The volume per atom of Ti2CS (P6_3/mmc) is to be brought to 12.43 Å³, within 0.03 Å³, by varying the biaxial strain in the (0001) plane. Each run is a PBEsol calculation in ABINIT 10.8.3. Only the settings -2, -1, 0, +1 and +2 % are available for runs.

Starting at 0 %, the result is 12.09 Å³. So far the value is too low, and stretching a crystal usually gives it more volume. Hence the next run uses +1 %. Result: 12.26 Å³. By a straight line through the last two points, the target lies at about +2.0 %. +2 % is nearest and gives 12.43 Å³. With 12.43 Å³, the setting +2 % meets the target of 12.43 Å³.